Among 11 crystals that contain potassium, we calculate the mean nearest-neighbour distance of one candidate at a time with r2SCAN in the unnamed code, looking for one within 0.040 Å of 2.979 Å.

The table below gives the mean atomic mass, which is known for all candidates:

```json
[
  {"candidate": "KScHf2O6", "structure": "Amm2", "mean atomic mass (u)": 54},
  {"candidate": "KInS2", "structure": "I4/mcm", "mean atomic mass (u)": 55},
  {"candidate": "K6MnCl8", "structure": "Fm-3m", "mean atomic mass (u)": 38},
  {"candidate": "Rb2KBi", "structure": "F-43m", "mean atomic mass (u)": 105},
  {"candidate": "KLaSn2O6", "structure": "Pmm2", "mean atomic mass (u)": 51},
  {"candidate": "K3Na2Br5", "structure": "I4/mmm", "mean atomic mass (u)": 56},
  {"candidate": "KNaTa2S6", "structure": "P4/mmm", "mean atomic mass (u)": 62},
  {"candidate": "K2OsBr6", "structure": "Fm-3m", "mean atomic mass (u)": 83},
  {"candidate": "K3SbS4", "structure": "I-43m", "mean atomic mass (u)": 46},
  {"candidate": "KPdF3", "structure": "cubic perovskite", "mean atomic mass (u)": 41},
  {"candidate": "KAsF6", "structure": "R-3", "mean atomic mass (u)": 29}
]
```

The choice is guided by a pattern seen earlier in crystals that contain potassium. Those whose mean atomic mass is higher mostly have a larger mean nearest-neighbour distance. Rb2KBi goes first, and its mean nearest-neighbour distance comes out at 3.831 Å. That is too high, so the next pick has a lower mean atomic mass: KNaTa2S6, at 62 u. It gives 2.608 Å. The last two results, joined by a straight line, reach the target at a mean atomic mass of about 75 u. Among the remaining crystals, K2OsBr6 is nearest with 83 u, giving 2.750 Å. The trail ends here without a match. The pattern in the data points to a mean atomic mass somewhere between 83 u and 105 u, but no candidate that is still untested lies in that range. Of the crystals we did try, K2OsBr6 came nearest, with 2.750 Å.